Using the unnamed code with r2SCAN+rVV10, we calculate the Fermi velocity of 15 elemental crystals one by one until one comes to 4.60 ×10⁵ m/s, within 0.20 ×10⁵ m/s.

Below is the mean nearest-neighbour distance of each candidate, as obtained in earlier calculations.

```
candidate  structure  mean nearest-neighbour distance (Å)
Pt               hcp                               2.7250
Ru               hcp                               2.6378
Rh               hcp                               2.6681
Pd               fcc                               2.7510
Mo               bcc                               2.7221
Rh          P6_3/mmc                               2.6793
Cu              R-3m                               2.5107
Pd          P6_3/mmc                               2.7420
Co               fcc                               2.4741
Pd              R-3m                               2.7380
Ti               bcc                               2.8445
Ni               bcc                               2.3866
Co               bcc                               2.4157
Rh               bcc                               2.6397
Ir               fcc                               2.7113
```

For elemental crystals, earlier results link a larger mean nearest-neighbour distance to a lower Fermi velocity in most cases. Candidates are picked with this in mind.

The first candidate is Pd (fcc), and its Fermi velocity comes out as 2.94 ×10⁵ m/s.

This is too low, so the next candidate has a smaller mean nearest-neighbour distance: Rh (hcp), with 2.6681 Å. It gives 4.25 ×10⁵ m/s.

From the last two results, a linear estimate points to a mean nearest-neighbour distance of roughly 2.6460 Å. Among those left, Rh (bcc) is closest with 2.6397 Å. It returns 4.58 ×10⁵ m/s.

This is within the tolerance, so this crystal is the one sought.